# The ionisation energy of sheets that contain zirconium and the search for a given value

Using PBE in GPAW, I calculated the ionisation energy for one candidate at a time, to find which of 11 sheets that contain zirconium reaches 5.0 eV within 0.1 eV. Earlier calculations provide the mean nearest-neighbour distance for all of the candidates, which I list here.

| candidate | mean nearest-neighbour distance (Å) |
|---|---|
| ZrHf2TeSe3S2 | 2.6300 |
| ZrSn2SeS5 | 2.5526 |
| ZrTe2 | 2.9112 |
| Zr3SeS5 | 2.5769 |
| ZrHfPt2Se8 | 2.5727 |
| Zr3Se5S | 2.6402 |
| ZrHf3Se8 | 2.6879 |
| Zr2PtSnSe8 | 2.6117 |
| ZrSnS4 | 2.5692 |
| Zr3PtSeS7 | 2.4888 |
| Zr2SnS6 | 2.5835 |

In earlier results for sheets that contain zirconium, the mean nearest-neighbour distances and ionisation energies mostly move in opposite directions, a larger mean nearest-neighbour distance going with a lower ionisation energy. I used this when choosing among the candidates.

For ZrHf2TeSe3S2, the first candidate, the result was 5.2 eV. Since this exceeds the target, I turned to a crystal with a larger mean nearest-neighbour distance, namely ZrHf3Se8 (2.6879 Å), and obtained 5.6 eV. This went against the rule of thumb: with ZrHf3Se8, the value moved further from the target. Evidently the mean nearest-neighbour distance is not the only factor, and I continued. To bring the value down, the next crystal needed a larger mean nearest-neighbour distance. I took ZrTe2, with 2.9112 Å, and the result was 5.0 eV. This crystal is therefore the one sought, found after three runs.